The aim is to find the strain along [11-20] under uniaxial stress that brings the density of Zr3HfWC5 (R3m) to 9.53 g/cm³, within a tolerance of 0.02 g/cm³. The calculations are carried out with PBEsol in VASP. Only the settings -3, -1.5, 0, +1.5 and +3 % were available for the calculations.

The first run, at −3 %, gave 9.76 g/cm³. It is known that stretching a crystal usually lowers its density. As the present value is too high, the search moved to −1.5 %, which gave 9.68 g/cm³. The last two results, joined by a straight line, indicate roughly +1.3 %. At +1.5 %, the closest setting, the result was 9.52 g/cm³. The target is thus met within the tolerance, and the search concludes.